**Finding the shear strain between [110] and [001] that gives MgO (rock salt) a set minimum direct gap**

The task was to find the shear strain between [110] and [001] that brought the minimum direct gap of MgO (rock salt) to 7.80 eV, within 0.01 eV. Calculations were done with HISS in the unnamed plane-wave code. Runs were possible only at 0, +1.8, +3.6 and +5.4 %.

At 0 %, the first result was 7.95 eV.

With the first run at one end of the range and its value too high, the remaining settings all lay on one side. We ran +1.8 % next and obtained 7.88 eV.

Following a straight line through the previous two runs to about +3.9 %, we ran at the nearest setting, +3.6 %, and obtained 7.80 eV.

That result lay close enough to the target of 7.80 eV, so no further runs were made.

For reference, the table gives every run in the order it was made.

| strain (%) | minimum direct gap (eV) |
|---|---|
| 0 | 7.95 |
| 1.8 | 7.88 |
| 3.6 | 7.80 |